The task is to find, among 14 crystals that contain lanthanum, one with a density of 9.977 g/cm³ (within 0.100 g/cm³). Candidates are calculated one by one using SevenNet-l3i5 in SevenNet 0.13.0.

Already known for all candidates is the mean atomic mass, listed below.

\begin{tabular}{lrr}
\hline
candidate & structure & mean atomic mass (u) \\
\hline
LaFe2RuO6 & R3 & 44.8 \\
LaCo2C2 & I4/mmm & 56.2 \\
La4N2O3 & Pnnm & 70.2 \\
LaAu & Cmcm & 167.9 \\
La6ZnAlC2 & P4/mmm & 95.0 \\
LaTa2CuO7 & I-4m2 & 61.5 \\
La3Pd2 & R-3 & 125.9 \\
RbLaRu2O6 & P4/mmm & 52.3 \\
LaLuF6 & P2/m & 53.5 \\
LaScAl2O6 & I-42m & 33.4 \\
La3TiO6 & P-62m & 56.1 \\
LaInCu2 & Heusler & 95.2 \\
LaAlS3 & cubic perovskite & 52.4 \\
La3Al2FeO9 & P4/mmm & 44.7 \\
\hline
\end{tabular}

The choice is guided by earlier results for crystals that contain lanthanum. There, crystals with a higher mean atomic mass mostly had a higher density.

First up is La3Pd2, with a density of 7.382 g/cm³. The result is too low. We move to LaAu, whose mean atomic mass is higher at 167.9 u, and get 9.911 g/cm³. This is the crystal we were looking for, so the search stops here.